# The quasiparticle mass enhancement of crystals that contain tin and the closest match to a target

A quasiparticle mass enhancement of 1.002, within 0.010, is the target for a search among 10 crystals that contain tin. The calculations use PBEsol+DMFT in w2dynamics, one candidate after another. All structures come from an earlier relaxation with r2SCAN. The calculations assume a paramagnet at 600 K. The maximum instantaneous d-shell moment of each candidate is known from earlier calculations and is listed below.

| candidate | structure | max. instantaneous moment of a d shell (μB) |
|---|---|---|
| CoAuSn4 | P4/mmm | 1.363 |
| V2SnC | P6_3/mmc | 1.819 |
| RhSn | NiAs type | 1.129 |
| SrCaCo8Sn4 | I422 | 1.532 |
| NiSn | NiAs type | 0.970 |
| Pd3Sn7 | Im-3m | 0.717 |
| NiAuSn | I4/mmm | 0.968 |
| NiCuAu2Sn4 | C2/m | 0.947 |
| PdSn2 | fluorite | 0.710 |
| RhSn2 | fluorite | 1.108 |

The search is guided by a trend seen in earlier results for crystals that contain tin: where the maximum instantaneous d-shell moment is larger, the quasiparticle mass enhancement is mostly larger as well.

The search starts with NiSn, which gives 1.208. Too high, so the search moves to a smaller maximum instantaneous d-shell moment. The choice is PdSn2, with 0.710 μB, which gives 1.006. This is the crystal that was looked for, and the search stops here.